### Screening crystals of space group Pm-3m that contain bromine for a target lattice parameter a

This search examines 8 crystals of space group Pm-3m that contain bromine for a lattice parameter a of 5.7135 Å, with a tolerance of 0.0200 Å. Each candidate is calculated individually with r2SCAN, using GPAW 26.7.0.

The following table gives the known mean atomic mass for every candidate.

| candidate | mean atomic mass (u) |
|---|---|
| Li4Br3Cl | 37.9 |
| Na3LiBr4 | 49.4 |
| Cu3AgBr4 | 77.3 |
| Ca3AsBr3 | 62.1 |
| Sr3AsBr3 | 82.5 |
| NaLi3Br4 | 45.4 |
| Na4Br3Cl | 45.9 |
| Li4BrCl3 | 26.8 |

Earlier results for crystals of space group Pm-3m that contain bromine show that those with a higher mean atomic mass mostly have a larger lattice parameter a. This guides the choice of candidates.

The first calculation, for Ca3AsBr3, gives 5.9279 Å. The value is above the target. A lower mean atomic mass is therefore sought, and Na4Br3Cl (45.9 u) is calculated next, giving 5.8720 Å. As the result exceeds the target, the next candidate should have a lower mean atomic mass. Li4Br3Cl, at 37.9 u, is chosen and yields 5.4102 Å. A straight line through the last two results puts the target at a mean atomic mass of about 43.2 u. Of the remaining candidates, NaLi3Br4 comes closest, at 45.4 u, and gives 5.6367 Å. No untried candidate has a mean atomic mass between 45.4 u and 45.9 u, which is the range indicated by the results so far and by the rule guiding the search. The search is therefore closed after four runs. The closest result was 5.6367 Å, for NaLi3Br4.